# Adjusting strain along [001] under uniaxial stress to reach a target volume per atom for Si2GeC (Pm)

This search looks for the strain along [001] under uniaxial stress at which the volume per atom of Si2GeC (Pm) equals 15.48 Å³ within 0.01 Å³. Each run is a PBEsol calculation in VASP. In this workflow I am limited to the settings 0, +0.8, +1.6 and +2.4 %.

I start at 0 %, which gives 15.31 Å³. The value so far is too low. Since stretching a crystal usually gives it more volume, I moved to +1.6 %, which gave 15.43 Å³. A straight line through the last two runs reaches the target at about +2.27 %. The nearest available setting is +2.4 %, which gives 15.47 Å³. The value is within the tolerance, which completes the search in three runs.